We determine the pressure at which the density of Si5Ge3Sn2 (R3m) reaches 4.279 g/cm³ to within 0.006 g/cm³, using PET-OMAD-S calculations performed with UPET 0.3.1. The set of settings at which runs were possible comprises 0, 0.5, 1 and 2 GPa and no others.

The first run, at 0 GPa, gives 4.261 g/cm³.

The current value is too low. As pressure raises the density, the appropriate next setting is 0.5 GPa, for which the calculation returned 4.293 g/cm³.

No available setting meets the target of 4.279 g/cm³ within the tolerance. The adjacent settings 0 GPa and 0.5 GPa bracket it, and the nearer result is that of 0.5 GPa, namely 4.293 g/cm³. A straight line between the two results would reach the target near 0.28 GPa.